Search over biaxial strain in the (11-20) plane for a set in-plane stress in AlGa3P2N2 (P3m1)

The target is an in-plane stress of -4.4 GPa for AlGa3P2N2 (P3m1), with a tolerance of 0.4 GPa. The setting varied is biaxial strain in the (11-20) plane. Each run is a PBEsol calculation in VASP 6.6.1. Runs are available only at -2, -1, +1 and +2 %.

The search starts at -1 %. The result there is -2.2 GPa.

A value that is too high calls for a change of setting. It is known that more stretching needs more tensile stress. This points to -2 %. With -2 %, the value is -4.6 GPa. That is within the allowed distance from -4.4 GPa. The search is complete.